### Which of the films with (110) faces has the wanted ionisation energy

Goal: an ionisation energy of 9.0 eV, to within 0.2 eV. The candidates are 12 films with (110) faces. HSE06@PBE calculations in GPAW are run for one at a time. Each crystal structure was first relaxed with PBE, then used in these calculations.

From earlier calculations, we already have the band gap for each candidate:

| candidate | crystal structure | film | band gap (eV) |
|---|---|---|---|
| SiGeO4(110) | I4_1md | 8.7 Å | 4.607 |
| CsKTe3(110) | Cmc2_1 | 6.9 Å | 1.819 |
| LiGaS2(110) | I-42d | 10.0 Å | 3.817 |
| InP(110) | zinc blende | 8.4 Å | 1.825 |
| Ge2N2O(110) | Imm2 | 8.8 Å | 2.901 |
| LiCl(110) | rock salt | 9.1 Å | 6.271 |
| Na4H3F(110) | P4/mmm | 12.0 Å | 4.338 |
| CaMgGe(110) | half-Heusler | 4.8 Å | 0.938 |
| Ca4ZnO5(110) | I4/m | 21.1 Å | 3.693 |
| Na2Se(110) | antifluorite | 14.5 Å | 2.778 |
| SnSe2(110) | I-42d | 8.9 Å | 2.172 |
| NbBO4(110) | I4_1/amd | 6.7 Å | 4.723 |

Among films with (110) faces, a larger band gap mostly goes with a higher ionisation energy. Earlier results show this. We use it to pick the next candidate.

The search begins with LiGaS2(110). It gives 7.1 eV. The value is below the target. Next is NbBO4(110), with a larger band gap of 4.723 eV. It gives 9.1 eV. That is close enough to 9.0 eV. The search ends after two runs.